SiC (wurtzite): solving for the biaxial strain in the (0001) plane at a wanted lattice thermal conductivity at 300 K

For SiC (wurtzite), I searched for the biaxial strain in the (0001) plane that gives a lattice thermal conductivity at 300 K of 296 W/(m K) within 8 W/(m K), using PET-OMat-S in UPET 0.3.1. The setting can only take the values -0.8, 0, +0.8 and +1.6 %.

A first run at 0 % yields 400 W/(m K).
Too high. With a single point the direction is unknown, so a second run at -0.8 %: 452 W/(m K).
A straight line through the last two runs hits the target at about +1.60 %. The nearest available setting is +1.6 %, which gives 296 W/(m K).
That is close enough to 296 W/(m K) to be within the tolerance, so no further runs are needed.